We screen 11 crystals that contain indium for an elastic constant C12 of 21 GPa, with a tolerance of 5 GPa. Each calculation uses PET-MAD-S 1.6 in UPET and treats a single candidate.

Previous calculations provide the volume per atom for all candidates. The table below collects them.

| candidate | structure | volume per atom (Å³) |
|---|---|---|
| Al2InN3 | I4/mmm | 9.89 |
| Cs3RbLi2In2I12 | R3m | 41.17 |
| GaInO3 | P6_3/mmc | 11.49 |
| Al3InN4 | Pm-3m | 9.51 |
| Al3InSb4 | P-4m2 | 30.82 |
| InCu2Ag | F-43m | 15.41 |
| AlIn2SbAs2 | P3m1 | 28.47 |
| InB5Sb4As2 | P3m1 | 18.74 |
| LaScInN3 | I4mm | 14.47 |
| In2PN | P3m1 | 20.28 |
| YAlIn2N4 | I-42m | 14.70 |

The choice of candidates follows a trend in earlier results for crystals that contain indium. There, a larger volume per atom mostly comes with a lower elastic constant C12. We compute Al3InN4 first and obtain 186 GPa. Since the value is above the target, we try Cs3RbLi2In2I12, with a larger volume per atom of 41.17 Å³. This gives 9 GPa. This falls short of the target. The next candidate has a smaller volume per atom. We choose AlIn2SbAs2, with 28.47 Å³, which yields 37 GPa. The value lies above the target, so we move to a larger volume per atom. Al3InSb4 has 30.82 Å³ and gives 22 GPa. This lies within the tolerance, so this crystal is the one looked for.